The question here is which share of Hf replaced by Al gives HfRu (CsCl type) a lattice parameter a of 4.456 Å, to within 0.020 Å. Calculations with PBEsol, run in VASP, are used to answer it. We can perform runs at 0, 33.3, 66.7 and 100 %, but at no other settings.

We begin at 0 %, which yields 4.527 Å.

The value obtained at the extreme setting used first is too high. This leaves only the settings on one side to be examined, beginning with 33.3 %, for which the calculation gives 4.455 Å.

This value satisfies the tolerance, so the protocol stops at this point.